# Search among crystals of space group P4mm that contain phosphorus for a specified value of the elastic constant C33

Which of 12 crystals of space group P4mm that contain phosphorus has an elastic constant C33 of 36 GPa, to within 6 GPa, is determined by calculating one candidate after another with MACE-MPA-0 in MACE. Values of mean nearest-neighbour distance from earlier calculations are given below for all candidates.

```
candidate  mean nearest-neighbour distance (Å)
Ba2ZrHfP4                                2.682
Cu4AsP                                   2.416
K2Ca2AsP                                 3.020
NaLiFe2P2                                2.410
Sr2SnBiP2                                2.701
Ta4PBr                                   2.734
BaNi2AsP                                 2.512
LaB5P                                    1.879
BaPd2SbP                                 2.722
KTi2PC                                   2.298
Th2PIO2                                  2.627
Li2Fe2AsP                                2.386
```

The choice of the next candidate was guided by earlier results for crystals of space group P4mm that contain phosphorus, according to which the elastic constant C33 mostly falls as the mean nearest-neighbour distance rises. The search is started with Ta4PBr, which gives 52 GPa. With the result above the target, K2Ca2AsP is selected next for its larger mean nearest-neighbour distance of 3.020 Å. This yields 38 GPa. The target is met by K2Ca2AsP, which gives 38 GPa. In total, two runs were required.